## WMo4C5 (Amm2): the biaxial strain in the (001) plane needed for a target density

At which biaxial strain in the (001) plane does the density of WMo4C5 (Amm2) reach 10.182 g/cm³, within 0.020 g/cm³? MACE-MPA-0 calculations in MACE answer this. Calculations are available only at -1.6, -0.8, 0, +0.8 and +1.6 %.

The first run, at 0 %, gives 10.131 g/cm³. The current value is too low, and stretching a crystal usually lowers its density. This points to −0.8 % as the next setting. It gives 10.225 g/cm³. The settings −0.8 % and 0 % are neighbours, and the target of 10.182 g/cm³ falls between their results. Neither is within tolerance. The best available is −0.8 %, with 10.225 g/cm³. Interpolation between the two suggests about −0.43 %.